Target: a band gap of 2.86 eV, within 0.10 eV. Candidates: 10 crystals of four elements. Method: LDA in GPAW, one candidate per run. Structures were taken from a prior relaxation with PBE. The mean atomic mass of each candidate is already known and is listed below.

<table>
<tr><th>candidate</th><th>structure</th><th>mean atomic mass (u)</th></tr>
<tr><td>ZrHf2TiO8</td><td>Amm2</td><td>52.0</td></tr>
<tr><td>Y2In3BN6</td><td>Cm</td><td>51.4</td></tr>
<tr><td>ZrHfS3O</td><td>Amm2</td><td>63.6</td></tr>
<tr><td>Nb2BiSbS4</td><td>P-3m1</td><td>80.6</td></tr>
<tr><td>SnPbSeS</td><td>Pmm2</td><td>109.2</td></tr>
<tr><td>YScInN3</td><td>I4mm</td><td>48.5</td></tr>
<tr><td>LaLu2BiO6</td><td>P-3m1</td><td>79.4</td></tr>
<tr><td>Ba2SrTi3O9</td><td>P3m1</td><td>43.3</td></tr>
<tr><td>Ca2ScTaO6</td><td>Pmm2</td><td>40.2</td></tr>
<tr><td>Sr2Pb2Bi3Cl3</td><td>Cm</td><td>132.3</td></tr>
</table>

The selection uses a trend from earlier results for crystals of four elements: where the mean atomic mass is higher, the band gap is mostly smaller.

The search starts with Y2In3BN6, which gives 0.36 eV.

Too low. Moving to a lower mean atomic mass, the next run is Ca2ScTaO6 (mean atomic mass 40.2 u), with a result of 2.80 eV.

The crystal therefore matches the target, and no further candidates are needed.